Which share of Ti replaced by Ga puts the lattice parameter a of Ti (hcp) at 2.9258 Å, allowing 0.0008 Å either way? Runs with r2SCAN in the unnamed plane-wave code provide the answer. Runs were possible at a fixed set of values, namely 0, 2.08, 3.12 and 5.56 %.

At 5.56 %, the first calculation yields 2.9199 Å. Starting at one end of the range gave a value below the target. The search can now only go in one direction. It continues with 3.12 %. The result there is 2.9255 Å. It lies within the tolerance of the target. No further run is needed.